Share of Sb replaced by As needed for a target volume per atom of Al3GaSb4 (P-43m)

The question is at which share of Sb replaced by As the volume per atom of Al3GaSb4 (P-43m) comes to 28.37 Å³, within 0.30 Å³. The runs use LDA in GPAW. Calculations can be done at 0, 25, 50, 75 and 100 % and at no other setting.

Run 1 is at 100 %. It gives 22.37 Å³.

The value from the first run is too low. That run used an extreme setting, so only one direction is left. We take 50 % next. The result is 25.17 Å³.

Not far enough yet. Going further, to 25 %, gives 26.63 Å³.

Right direction, too short a step. Next run further on, at 0 %: 28.17 Å³.

This is close enough. The search stops.